Which biaxial strain in the plane normal to [001] gives SrLi4P2 (R-3m) a minimum direct gap of 1.3 eV, to within 0.1 eV? PBEsol runs in the unnamed plane-wave code settle this. Runs are possible only at the following settings: -4.2, -1.72, 0 and +0.8 %.

The search starts at +0.8 %, which gives 1.8 eV.

Since the first run sat at one end of the range and came out too high, only the settings on the opposite side are left. 0 % is next and gives 1.7 eV.

A straight line through the last two runs reaches the target at about −3.20 %. The nearest available setting is −4.2 %, which gives 1.3 eV.

The target 1.3 eV is met within the tolerance, and the search ends.

The runs above, listed in the order in which they were carried out:

| strain (%) | minimum direct gap (eV) |
|---|---|
| 0.8 | 1.8 |
| 0 | 1.7 |
| −4.2 | 1.3 |